At which biaxial strain in the (001) plane does the volume per atom of Zr5Te4 (I4/m) reach 24.05 Å³, within 0.07 Å³? Calculations with r2SCAN in VASP answer this. Only the values -4.5, -3, -1.5 and 0 % can be sampled in the calculations.

The starting point is 0 %. It gives 25.43 Å³.

The value so far is too high. We know that stretching a crystal usually gives it more volume. The next run therefore used -1.5 %. It gave 24.96 Å³.

The last two runs, joined by a straight line, point to about -4.4 %. At -4.5 %, the nearest available setting, the result is 24.08 Å³.

This meets the target of 24.05 Å³ within the tolerance. The search ends.

Below is the full list of runs, in the order in which they were made.

```
strain (%)  volume per atom (Å³)
0                          25.43
-1.5                       24.96
-4.5                       24.08
```